The question here is which pressure gives LaCdCuAu (F-43m) a Fermi velocity of 4.728 ×10⁵ m/s, to within 0.008 ×10⁵ m/s. Calculations with PBEsol, run in GPAW, are used to answer it. We can perform runs at 0, 2, 4, 6 and 8 GPa, but at no other settings.

Starting at 0 GPa, the result is 4.563 ×10⁵ m/s. At the outer end of the range, the first run fell short of the target. This leaves one direction open, and the protocol continues with 4 GPa. The value obtained there is 4.652 ×10⁵ m/s. A linear estimate from the last two points puts the target near 7.4 GPa, so the run is made at 8 GPa, the closest setting available, and gives 4.729 ×10⁵ m/s. The result lies close enough to the target of 4.728 ×10⁵ m/s, and the search stops after three runs.